# Finding the biaxial strain in the (001) plane that gives ZrTi3N4 (Cmmm) the wanted mean nearest-neighbour distance

The goal is a mean nearest-neighbour distance of 2.117 Å for ZrTi3N4 (Cmmm), within 0.002 Å. We vary the biaxial strain in the (001) plane and calculate each setting with r2SCAN in VASP 6.6.1. We pick the answer from -1.6, -0.8, 0, +0.8 and +1.6 %, because those are the only settings we can run.

Our first run uses 0 % and returns 2.143 Å. The current value is too high. Physics tells us that stretching a crystal usually moves its atoms apart. On that basis we pick -1.6 % next and get 2.116 Å. This meets the target of 2.117 Å within the tolerance, which ends the search after two runs. To hit 2.117 Å exactly, interpolation between the runs points to about -1.541 %.